Find the biaxial strain in the (10-10) plane at which Be (hcp) has a product of resistivity and mean free path of 20.45 ×10⁻¹⁶ Ω m², within 0.09 ×10⁻¹⁶ Ω m². The runs use PBEsol in the unnamed code. We may compute the crystal at -1.5, -0.75, 0, +0.75 and +1.5 % and at no other setting.

A first run at -0.75 % yields 18.89 ×10⁻¹⁶ Ω m².

The value is below the target, but one point gives no direction. A second run at -1.5 % gives 18.70 ×10⁻¹⁶ Ω m².

The last step went the wrong way, so the next run is at 0 %, on the other side. It gives 19.28 ×10⁻¹⁶ Ω m².

The last step pointed the right way but stopped short. At +0.75 %, further on, the result is 20.18 ×10⁻¹⁶ Ω m².

The last step went the right way but not far enough, so the next run is at +1.5 %, further on. It gives 20.51 ×10⁻¹⁶ Ω m².

Within tolerance at +1.5 %, with 20.51 ×10⁻¹⁶ Ω m². Total: five runs.

Exactly 20.45 ×10⁻¹⁶ Ω m² would lie at about +1.364 %, by interpolation between the runs.